Using PBEsol in VASP, I looked for the biaxial strain in the (0001) plane that brings the volume per atom of MgNi2O3 (P-3m1) to 8.78 Å³, to within 0.01 Å³. I should say that runs are possible at -3, -2, -1 and 0 % and at nothing in between.

Starting at 0 %, the result was 9.06 Å³.
The value so far is too high. Since stretching a crystal usually gives it more volume, the next setting belongs on the side that corrects this, so I tried -1 %, which gives 8.97 Å³.
Drawing a straight line through the last two results puts the target at roughly -3.1 %. The closest setting I could use was -3 %, and it gave 8.78 Å³.
This result is close enough to 8.78 Å³, so no further runs are needed. The search took three runs in total.